### ZrHf2Si2GeN8 (C2): volume per atom as a function of strain along [010] under uniaxial stress

Which strain along [010] under uniaxial stress gives ZrHf2Si2GeN8 (C2) a volume per atom of 11.883 Å³? The tolerance is 0.006 Å³. Runs with PET-OMAD-S in UPET settle this. Runs are available only at the following settings: -1, 0, +1 and +2 %.

Run one is at 0 %. It gives 11.896 Å³. It is known that stretching a crystal usually gives it more volume. The value reached so far is too high. The next run therefore uses −1 %. Its result is 11.867 Å³. No available setting meets the target of 11.883 Å³. The two neighbouring settings −1 % and 0 % bracket it. Both results fall outside the tolerance. The nearest is 0 %, which gives 11.896 Å³. Linear interpolation puts the target near −0.4 %.